At which biaxial strain in the (001) plane does the density of HfTiO4 (I-4m2) reach 6.210 g/cm³, give or take 0.010 g/cm³? Calculations with PET-MAD-S 1.6 in UPET 0.3.1 can answer that. The choice is limited to the settings that can actually be calculated, namely -2.4, -1.2, 0, +1.2 and +2.4 %.

To begin with, a run at 0 % gives 6.325 g/cm³.

The value so far is too high. Since stretching a crystal usually lowers its density, the next setting to try is +2.4 %, which gives 6.215 g/cm³.

This is close enough to the target of 6.210 g/cm³, and the search stops.